## Adjustment of biaxial strain in the plane normal to [111] toward a set volume per atom for SrTe (rock salt)

The volume per atom of SrTe (rock salt) was to be brought to 38.22 Å³, within 0.07 Å³, by choosing the biaxial strain in the plane normal to [111]. Each run used PBE in the unnamed code. Runs were possible only at -2.5, -1.25, 0, +0.83 and +1.25 %.

A first calculation at -2.5 % returned 36.81 Å³. The last value came out too low. As stretching a crystal usually gives it more volume, the appropriate side was clear, and 0 % produced 37.92 Å³. From a straight line through the last two points, the target lay at about +0.68 %. A run at the nearest available setting, +0.83 %, returned 38.27 Å³. As this lay within the tolerance, the search stopped here, having used three runs.